Finding the biaxial strain in the (0001) plane that gives K3Cu3As2 (R-3m) its wanted strain normal to the plane

Which biaxial strain in the (0001) plane gives K3Cu3As2 (R-3m) a strain normal to the plane of 2.4 %, within 0.2 %, is the question here, and calculations with r2SCAN in VASP settle it. We restrict the runs to -3, -1.5, +1.5 and +3 %, and no intermediate settings are computed.

At +3 %, the first calculation yields −2.2 %.
The current result is too low, and a crystal that is stretched in a plane usually gets thinner across it. The next run therefore uses +1.5 % and yields −1.1 %.
Drawing a straight line through the two latest results puts the target near −3.3 %. At −3 %, the closest setting on offer, the result is 2.3 %.
The value now falls within the tolerance, which ends the search after three runs.